Among 11 crystals that contain oxygen, we look for one with a mean nearest-neighbour distance of 2.126 Å ± 0.020 Å. Candidates are calculated one by one with PBEsol in the unnamed plane-wave code. Already known for every candidate is its mean atomic mass:

| candidate | mean atomic mass (u) |
|---|---|
| Si3GeO8 (R3m) | 23.74 |
| NaLiNb2O6 (C2/c) | 31.17 |
| KEuHfWO6 (F-43m) | 64.94 |
| La3LuZr4O14 (R-3m) | 53.66 |
| Zn3CdHg2O6 (Cm) | 67.14 |
| CaO2 (fluorite) | 24.03 |
| CsK3Tl4O4 (P1) | 94.31 |
| Hf3GeO8 (Cmmm) | 61.34 |
| GdAl2GaO6 (Cm) | 37.69 |
| La2MnZnO6 (R-3) | 49.41 |
| LuAsO4 (I4_1/amd) | 52.31 |

For crystals that contain oxygen, a higher mean atomic mass has mostly gone with a larger mean nearest-neighbour distance in earlier results, and the choice follows this.

First candidate: NaLiNb2O6, with 1.958 Å. To raise the result, the next crystal has a higher mean atomic mass: La2MnZnO6, 49.41 u, giving 2.006 Å. The value falls short of the target, so the choice moves to a higher mean atomic mass. KEuHfWO6 (64.94 u) gives 2.137 Å. This is the crystal sought, and the search stops here after three runs.